Here 11 crystals of space group P-4m2 are screened for a shear modulus of 30 GPa, with a tolerance of 1 GPa, by calculating one candidate after the other with PET-OMat-S in UPET 0.3.1.

Here are the values of volume per atom for the candidates, all from earlier calculations:

| candidate | volume per atom (Å³) |
|---|---|
| Cd2Co3Ni3N2 | 11.49 |
| Li12WMoN8 | 9.96 |
| ZrHfSiGeS2 | 17.29 |
| Zr4Hf2Ni3Pt3Ge6 | 18.38 |
| Ti2Al3Co3 | 13.35 |
| Si7Ge | 20.77 |
| GaAlSb2 | 30.14 |
| Ta2AgSb3 | 21.23 |
| Hf8N5 | 14.35 |
| Nb6AlPt | 17.65 |
| Li12ReMoN8 | 9.91 |

Among crystals of space group P-4m2, earlier results indicate that a larger volume per atom usually goes with a lower shear modulus. That trend is used to guide the search.

1. The search begins with Hf8N5, for which the shear modulus is 96 GPa.
2. The result is too high, so a crystal whose volume per atom is larger comes next. That is GaAlSb2 (30.14 Å³), which gives 30 GPa.

This is the one we were after, which ends the search after two runs.